Here we search for a minimum direct gap of 4.55 eV, within 0.20 eV, among 13 crystals of four elements. Candidates are calculated one at a time with PBE0 in VASP. The crystal structures had been relaxed with PBE before these calculations.

The table below lists the mean atomic mass of each candidate, which is already known.

```
candidate    structure  mean atomic mass (u)
Cs2Au2IBr5        Fmm2                118.62
AlGaSbP             Pm                 62.36
TiCdSi2O7           C2                 29.86
Sr2TiSnO6         I4/m                 43.78
Ca2ZrHfO6         P4mm                 44.59
LiCuHBr            R3m                 37.85
Ba2HfTiO6         Pmm2                 59.70
Ba3Sr3Ge2S2      P-4m2                 88.42
MgAu2SiS4       Pmn2_1                 71.82
Y2Sc3InN6         C2/m                 42.63
Zr2TiSiO8         Cmm2                 32.20
BaSrZr2O6       P4/mmm                 50.34
Rb3K3Ag2O2        Pmmm                 62.14
```

We pick candidates with one trend in mind. In earlier results for crystals of four elements, a higher mean atomic mass mostly came with a smaller minimum direct gap.

For Rb3K3Ag2O2, our first candidate, the calculation gives 1.75 eV. The result is below the target. We therefore pick a crystal with a lower mean atomic mass, Zr2TiSiO8 (32.20 u), and get 4.49 eV. We are within the tolerance now, so the search stops here with this crystal after two runs.